The target is a lattice parameter a of 3.8639 Å for LiCdH2 (P4/mmm), with a tolerance of 0.0090 Å. Runs with vdW-DF-cx in SIESTA 5.4.2 are made at different values of the pressure until it is met. Runs can be carried out at 0, 2.5, 5 and 10 GPa, and at no other setting.

At 2.5 GPa, the first calculation gives 3.8797 Å. So far the value is too high. The relevant fact is that pressure usually shortens the lattice parameters. Accordingly, 5 GPa is tried next. Its result is 3.8359 Å. Between 2.5 GPa and 5 GPa there is no further setting to try. The target of 3.8639 Å lies between their results, yet both miss the tolerance. The nearer result, 3.8797 Å, belongs to 2.5 GPa. A linear estimate puts the crossing at about 3.4 GPa.